Searching crystals that contain lead for a target band gap

We have 12 crystals that contain lead and want one whose band gap is 3.67 eV, give or take 0.20 eV. We calculate the band gap for one candidate after another with GLLB-SC in GPAW. Before these calculations, we relax the crystal structures with a different method, PBEsol.

We already know the mean atomic mass of every candidate, so we list it here:

| candidate | mean atomic mass (u) |
|---|---|
| CaTi2PbO6 (P4/mmm) | 43.9 |
| Pb4Se3S (Pm-3m) | 137.2 |
| HfAl2PbO6 (I-42m) | 53.6 |
| SnPbO3 (cubic perovskite) | 74.8 |
| CdPbF4 (P4/mmm) | 65.9 |
| BaHf2PbO6 (P4/mmm) | 79.8 |
| SnPb2TeSe2 (Imm2) | 136.4 |
| Ti4Pb2O9F2 (C2/m) | 46.3 |
| ZrPbSeO2 (P4/mmm) | 81.9 |
| Pb6Te3Se2S (P3m1) | 151.3 |
| TlPbBrCl2 (Pmma) | 112.5 |
| ZnPb2Se3 (P3m1) | 119.4 |

If we look at earlier results for crystals that contain lead, a higher mean atomic mass mostly comes with a smaller band gap. We choose the next candidate with that in mind.

We try Pb4Se3S first and find 0.63 eV. That lands too low. We choose SnPbO3, which has a lower mean atomic mass of 74.8 u, and get 3.58 eV. Here we find it: this is the crystal we are after.